Selecting from crystals that contain gallium by bulk modulus

Among 11 crystals that contain gallium, one with a bulk modulus of 48 GPa is sought. The tolerance is 1 GPa. Candidates are calculated one after another with PBEsol in the unnamed plane-wave code. For each candidate, the formation energy is already known from previous calculations. The table collects these values.

```
candidate    structure  formation energy (eV/atom)
Ga2In5Sb7          R3m                      −0.072
AlGaSbP             Pm                      −0.261
Sc3GaIn2N6        P3m1                      −0.954
AlGa5As3P3          Pm                      −0.378
Al3GaInP5          R3m                      −0.451
AlGaInP3          Imm2                      −0.380
Al5Ga3As4P4         Cm                      −0.230
GaIn4P5            R3m                      −0.227
GaIn6Sb7           R3m                      −0.072
AlGa2In2Sb5      I-4m2                      −0.088
AlGa3SbAsP2       Pmm2                      −0.304
```

The choice of candidates is guided by earlier results. For crystals that contain gallium, those with a higher formation energy mostly have a lower bulk modulus.

Sc3GaIn2N6 is calculated first. It gives 137 GPa.

This result is too high. A crystal with a higher formation energy is therefore next. This is AlGa2In2Sb5, with a formation energy of −0.088 eV/atom. It gives 48 GPa.

The target of 48 GPa is reached within the tolerance. This crystal is the answer, found after two runs.